Question: which of the 13 films that contain oxygen reaches an electron affinity of 2.620 eV, within 0.100 eV? It is answered by calculating one candidate at a time with PBEsol in VASP 6.6.1.

For each candidate, earlier calculations provide the mean nearest-neighbour distance:

```
candidate,crystal structure,film,mean nearest-neighbour distance (Å)
HfO2(100),rutile,9.6 Å,1.995
NbVO5(010),Cm,7.4 Å,1.738
HfSiO4(10-10),P6_3mc,5.1 Å,1.693
BaSrZr2O6(100),I-42m,5.8 Å,2.102
In2Si2O7(110),C2/m,5.2 Å,1.725
CdAs2O6(11-20),P-31m,7.3 Å,1.837
Sc2BiBrO4(101),–,"7 Å, O at the surface",2.092
Y3GaO6(0001),–,"10 Å, Ga at the surface",2.066
Ba2MgSO6(110),Fm-3m,11.0 Å,1.938
Sr2LiReO6(100),I4/m,11.0 Å,1.960
LaLuY2O6(010),Cm,5.5 Å,2.153
CaLi2SiO4(100),I-42m,5.0 Å,1.778
CdO(11-20),wurtzite,5.4 Å,2.129
```

Earlier results for films that contain oxygen show that those with a larger mean nearest-neighbour distance mostly have a smaller electron affinity. This guides the choice of the next candidate.

For HfSiO4(10-10), the first candidate, the calculation gives 3.037 eV.

That is too high, so a crystal with a larger mean nearest-neighbour distance comes next: NbVO5(010), with a mean nearest-neighbour distance of 1.738 Å. It gives 5.067 eV.

The rule of thumb fails for NbVO5(010), whose result moved away from the target. Since mean nearest-neighbour distance does not settle it alone, the search goes on. Since the value is too high, the search moves to a larger mean nearest-neighbour distance. The choice is HfO2(100) (1.995 Å), which gives 3.559 eV.

The result lies above the target, so BaSrZr2O6(100), whose mean nearest-neighbour distance is larger at 2.102 Å, is tried. It gives 1.353 eV.

Drawing a straight line through the last two results gives a mean nearest-neighbour distance of about 2.041 Å for the target. Next, then, is Y3GaO6(0001) (2.066 Å), with 2.602 eV.

Here the crystal meets the target of 2.620 eV, and no further candidates need checking.